Which biaxial strain in the (001) plane gives ZrTiPb2O6 (Pmm2) a maximum zone-centre phonon frequency without LO shift of 741.4 cm⁻¹, to within 1.0 cm⁻¹? Calculations with r2SCAN in the unnamed plane-wave code are used to find out. Consider only -1, -0.5, 0, +0.5 and +1 %, since runs at any other setting are not possible here.

We begin at 0 % and obtain 729.1 cm⁻¹. This is too low. One run does not show which direction raises the value, so a second run is made at +1 %. It gives 713.4 cm⁻¹. The line through the two most recent results meets the target at roughly -0.78 %. Rounded to an available setting, this is -1 %, giving 741.4 cm⁻¹. Since this agrees with the target 741.4 cm⁻¹ within the tolerance, the search stops here.

The following table lists each run in turn, from first to last.

\begin{tabular}{lr}
\hline
strain (\%) & max. phonon at Γ, no LO shift (cm⁻¹) \\
\hline
0 & 729.1 \\
1 & 713.4 \\
-1 & 741.4 \\
\hline
\end{tabular}